I want to find the biaxial strain in the (0001) plane at which Al2AsP (R3m) has a maximum zone-centre phonon frequency without LO shift of 404.03 cm⁻¹, to within 1.00 cm⁻¹. The runs use PBE in VASP 6.6.1. For reference, the settings that can be run are -2.4, -1.2, 0, +1.2 and +2.4 %. Values in between cannot be computed directly.

At 0 % the result is 407.96 cm⁻¹. That is too high. With one run it is not yet clear which way to go, so a second run is made at +2.4 %. It gives 401.77 cm⁻¹. The straight line through the two latest points crosses the target at roughly +1.5 %. At +1.2 %, the nearest setting, the value is 404.51 cm⁻¹. The target of 404.03 cm⁻¹ is now met within the tolerance, so the search ends after three runs.

The table below lists all runs described above, in the order in which they were made.

```
strain (%)  max. phonon at Γ, no LO shift (cm⁻¹)
0                                         407.96
2.4                                       401.77
1.2                                       404.51
```